Our target is a uniaxial stress of −9.266 GPa for ZrHfCN (P3m1), within 0.900 GPa, and the setting to vary is the strain along [1-100] under uniaxial stress. Each run is a PET-OMat-S calculation in UPET. The calculations can only be run at a fixed set of settings, however: -2.4, -1.2, +1.2 and +2.4 %.

We begin at +1.2 %, which yields 4.627 GPa.

At this point the value is too high. It is well established that more stretching needs more tensile stress, so −2.4 % is the sensible next step. It gives −9.511 GPa.

Close enough to the target of −9.266 GPa, that result ends the search.